Which of the crystals of space group Cmm2 has the wanted shear modulus

Target: a shear modulus of 25 GPa, within 4 GPa. Candidates: 11 crystals of space group Cmm2. Each is calculated in turn with MACE-MPA-0 in MACE.

The mean nearest-neighbour distance of each candidate is known from earlier calculations. The table lists them.

```
candidate    mean nearest-neighbour distance (Å)
SiGeSn2O8                                 1.8874
Ti2NbMoC4                                 2.2090
Hf2TaIrO8                                 2.0305
HfSi2GeO8                                 1.8295
Ti2GeSnO8                                 1.9460
Ti2NbVO8                                  1.9350
FeCo2Ni2W3                                2.5691
HfTi2NbO8                                 1.9564
AlIn3Sb2P2                                2.5600
Hf2GeSnO8                                 1.9937
Al3InSb2As2                               2.5751
```

For crystals of space group Cmm2, earlier results indicate that the shear modulus is mostly lower where the mean nearest-neighbour distance is larger. The search uses this to decide which candidate to try.

1. The first candidate is FeCo2Ni2W3. Its shear modulus is 100 GPa.
2. Too high, so the search moves to a larger mean nearest-neighbour distance. Al3InSb2As2 has 2.5751 Å and gives 26 GPa.

Result: Al3InSb2As2, with 26 GPa. This meets the target.